Our task is to locate the biaxial strain in the (110) plane that brings the density of MnFe2Ni9 (P4/mmm) to 8.50 g/cm³, within 0.03 g/cm³, by means of SevenNet-l3i5 calculations in SevenNet 0.13.0. Runs may be carried out at -1.5, 0, +1.5 and +3 %, and at no other settings.

We begin at 0 %, which yields 8.66 g/cm³.

We know from physics that stretching a crystal usually lowers its density. With the present value too high, the appropriate next setting is +1.5 %, and the calculation there gives 8.49 g/cm³.

This agrees with the target within the tolerance, and the search concludes.

If the value is taken to vary linearly between the runs, the target of 8.50 g/cm³ itself corresponds to about +1.41 %.